We have 9 crystals that contain magnesium and want one with a minimum direct gap of 3.301 eV, give or take 0.200 eV. The minimum direct gap is obtained from r2SCAN calculations in VASP, for one candidate after another. For reference, the table below lists the formation energy of every candidate, taken from earlier calculations.

| candidate | structure | formation energy (eV/atom) |
|---|---|---|
| MgZnGe2O6 | Cm | −1.8905 |
| MgGeAs2 | I-42d | −0.3658 |
| Mg3Hf2O7 | Cmc2_1 | −3.3818 |
| Mg3Te2Se | C2/m | −1.1120 |
| Mg2ZrTiO6 | P4/mmm | −2.7481 |
| RbMgF3 | cubic perovskite | −3.5726 |
| BaMgSn2O6 | P4/mmm | −2.0902 |
| MgCdO2 | Pmmn | −2.0768 |
| MgCdO2 | P4/mmm | −1.9855 |

For crystals that contain magnesium, previous results suggest that the minimum direct gap is mostly smaller where the formation energy is higher. The choice is guided by this. Our first choice is MgZnGe2O6. Its minimum direct gap is 1.085 eV. Since this falls short, we choose a candidate with a lower formation energy, namely Mg2ZrTiO6 (−2.7481 eV/atom). Its result is 1.654 eV. That is too low, so next we take a crystal with a lower formation energy: Mg3Hf2O7, whose formation energy is −3.3818 eV/atom. It gives 5.312 eV. It is worth recording where this search finishes. The bounds on the formation energy are −3.3818 eV/atom and −2.7481 eV/atom, fixed by the results so far and by the guiding rule, and no untried crystal falls between them. The best we managed was 1.654 eV, for Mg2ZrTiO6, after three runs in total.